Among 9 crystals of space group R3m, we look for one with a minimum direct gap of 0.769 eV, to within 0.060 eV. Candidates are calculated one after another with PBE in GPAW. The crystal structures had been relaxed with PBE+D3(BJ) before these calculations.

The following table gives the known mean atomic mass for every candidate.

| candidate | mean atomic mass (u) |
|---|---|
| GaSe | 74.3 |
| ZnSnSe2 | 85.5 |
| BiSbTe2Se | 133.0 |
| WS2 | 82.7 |
| GaInSe2 | 85.6 |
| ScInTeSe2 | 89.1 |
| WSeS | 98.3 |
| BiSbTeSe2 | 123.3 |
| GaS | 50.9 |

Earlier results hold a useful trend for crystals of space group R3m. Their minimum direct gaps mostly fall as their mean atomic masses rise, so a higher mean atomic mass points to a smaller minimum direct gap, and this guides the choice.

The calculation for GaInSe2, the first candidate, gives 0.343 eV. Too low, so we move to a lower mean atomic mass. For GaSe, with 74.3 u, the result is 0.808 eV. Its value matches the target of 0.769 eV within the tolerance, so this is the crystal we were looking for.